Which of 10 bismuth-doped crystals has a maximum gap near the Fermi level of 1.137 eV, within 0.040 eV? We calculate the maximum gap near the Fermi level with GFN1-xTB in tblite, one candidate at a time.

The change in volume per atom of each candidate is known from earlier calculations and appears below.

```
candidate	crystal structure	defect	change in volume (%)
BAs	zinc blende	Bi-doped, cell of 54 atoms	1.5
WSe2	P6_3/mmc	Bi-doped, −0.5% biaxial strain in the (0001) plane, cell of 24 atoms	1.5
Si5Ge3	Cm	Bi-doped, cell of 32 atoms	1.3
Si3Ge5	P3m1	Bi-doped, cell of 72 atoms	0.5
WMoSe4	P-6m2	Bi-doped, +2.4% biaxial strain in the (0001) plane, cell of 24 atoms	-1.1
SiC	I-4m2	Bi-doped, +0.5% biaxial strain in the (001) plane, cell of 32 atoms	1.4
WSeS	P3m1	Bi-doped, cell of 36 atoms	0.8
WMoSe3S	P3m1	Bi-doped, cell of 24 atoms	3.0
GeC	P6_3mc	Bi-doped, −2% biaxial strain in the (0001) plane, cell of 32 atoms	2.3
Si7Ge3	Cm	Bi-doped, cell of 30 atoms	1.4
```

Earlier results on bismuth-doped crystals guide the selection. Where the change in volume per atom is larger, the maximum gap near the Fermi level is mostly larger as well. The first candidate is Bi-doped Si3Ge5, with a maximum gap near the Fermi level of 0.231 eV. The result stays under the target. The next candidate, Bi-doped GeC, has a larger change in volume per atom (2.3 %) and gives 1.144 eV. With 1.144 eV, Bi-doped GeC lies close enough to 1.137 eV. The search ends after two runs.